Finding a target Young's modulus among crystals that contain silicon

In this part I wanted to find out which of 11 crystals that contain silicon has a Young's modulus of 100.3 GPa, within 7.0 GPa. I calculated the Young's modulus for one candidate at a time with MACE-MPA-0 in MACE 0.3.16. For each candidate, the volume per atom is known from earlier calculations, as shown in the following table.

| candidate | structure | volume per atom (Å³) |
|---|---|---|
| Sc2SiSnO7 | Cm | 13.3 |
| TiSi | rock salt | 16.1 |
| Pd2Si | antifluorite | 15.7 |
| FeSiAs | half-Heusler | 14.0 |
| SiGe2Pb3 | P3m1 | 31.3 |
| Ti4CoNi3Si4 | Pm | 13.2 |
| ZrHfCo4Si2Ge2 | Amm2 | 14.1 |
| PdPt3Si4 | I4mm | 14.3 |
| SrNbRu2Si2 | P4mm | 19.9 |
| PdPtSiGe | Pc | 15.8 |
| Mg2Zn2SiGeS8 | C2/m | 19.5 |

Among crystals that contain silicon, a larger volume per atom mostly goes with a lower Young's modulus, according to earlier results. This helped me decide which candidate to try.

The first candidate I calculated was Pd2Si, and its Young's modulus came out as 120.5 GPa. Since the result was above the target, I moved to a larger volume per atom and tried TiSi (16.1 Å³), which gave 105.2 GPa. This crystal matches the target of 100.3 GPa within the tolerance, which ended my search.